Among 14 crystals that contain tin, we searched for one with an effective electron mass of 0.225 mₑ, within 0.010 mₑ, calculating the effective electron mass with r2SCAN in VASP for one candidate at a time. The geometries were taken from an earlier relaxation with PBEsol. Values of the band gap from earlier calculations were available for all candidates and are given below.

```json
[
  {"candidate": "Cs2Sn2Br3Cl3 (P4mm)", "band gap (eV)": 0.9},
  {"candidate": "ZrHf2SnO8 (Pm)", "band gap (eV)": 3.7},
  {"candidate": "HfZn2SnO6 (R3)", "band gap (eV)": 3.3},
  {"candidate": "In2SnO5 (Pnma)", "band gap (eV)": 1.6},
  {"candidate": "ZrHfGeSnO8 (Pmmm)", "band gap (eV)": 1.9},
  {"candidate": "GeSnO4 (P2_1/m)", "band gap (eV)": 2.0},
  {"candidate": "SnSiO4 (F-43m)", "band gap (eV)": 3.7},
  {"candidate": "Sn3N4 (P31c)", "band gap (eV)": 0.7},
  {"candidate": "Na2ZnSnO4 (C222_1)", "band gap (eV)": 2.2},
  {"candidate": "ZnCdSn2O6 (R3)", "band gap (eV)": 1.9},
  {"candidate": "HfSnO4 (P2_12_12)", "band gap (eV)": 3.8},
  {"candidate": "SnPbO3 (P4mm)", "band gap (eV)": 1.9},
  {"candidate": "WSnO5 (Cm)", "band gap (eV)": 2.4},
  {"candidate": "TiSnPb2O6 (I4/m)", "band gap (eV)": 2.7}
]
```

Previous results on crystals that contain tin showed the band gap and the effective electron mass mostly rising together, those with a larger band gap having a larger effective electron mass. This guided the search.

We began with ZrHfGeSnO8, which gave 0.359 mₑ. The value lay above the target, and the search moved to a smaller band gap. The candidate In2SnO5, with a band gap of 1.6 eV, gave 0.224 mₑ. This crystal was therefore identified as the one sought, and the search ended after two runs.